## Formation energy among crystals that contain scandium

Target: formation energy of -3.798 eV/atom, tolerance 0.100 eV/atom, among 15 crystals that contain scandium. Formation energy is computed per candidate, using LDA in VASP 6.6.1. Candidates with their known mean atomic mass:

```
candidate    structure  mean atomic mass (u)
Sc4GaN5           C2/m                  32.0
YScN2             R-3m                  40.5
Ba2ScSbS6        Fm-3m                  63.4
Sc3PO7             R3m                  25.3
LaScTiAlO6          R3                  35.5
Sc2AlIn3N6        C2/m                  45.4
YSc2AlO6            R3                  30.2
YSc2AlN4        P4/mmm                  32.7
Y6ScInN8          C2/m                  50.3
YScN2               Cm                  40.5
La3Sc       Cu3Au type                 115.4
Sc2AlGaO6           Cm                  28.3
YScInN3           C2/m                  48.5
YScIn2N4          P4mm                  52.4
Sc3AlInN5          R3m                  34.7
```

Guide for the selection: in earlier results for crystals that contain scandium, mean atomic masses and formation energies mostly rise together.

LaScTiAlO6 is run first and gives -3.551 eV/atom. Result too high. Next candidate YSc2AlO6, mean atomic mass 30.2 u, lower than before. Result -3.794 eV/atom. This crystal is the one the search was looking for.